**Tuning the mean nearest-neighbour distance of In4Sb3N (P-43m) by share of In replaced by Al**

This search looks for the share of In replaced by Al that brings the mean nearest-neighbour distance of In4Sb3N (P-43m) to 2.4954 Å. A deviation of up to 0.0100 Å is accepted. All runs use PBE in Quantum ESPRESSO 7.5. The set of possible settings was limited to 0, 25, 50, 75 and 100 %.

We begin at 25 %. The result is 2.3569 Å. The target is higher than this. A second point at 50 % is taken to find the direction. It returns 2.3343 Å. That step led away from the target. So the next setting is 0 %, in the opposite direction. The result is 2.4989 Å. The result is within the tolerance. No further runs are needed.